In this example we ask at which strain along [0001] under uniaxial stress the volume per atom of Mo2SeS3 (P3m1) reaches 18.12 Å³, within 0.02 Å³. We answer the question with calculations using vdW-DF-cx in SIESTA. In the present case, a calculation can be run at -3, -2, -1 and 0 % only.

To begin with, we try 0 %, and the result is 18.28 Å³. Our result is too high, and we use what is known to decide the next step. As stretching a crystal usually gives it more volume, the appropriate setting is -1 %. With it we obtain 18.12 Å³. With this result the target is met within the tolerance. In total the search required two runs.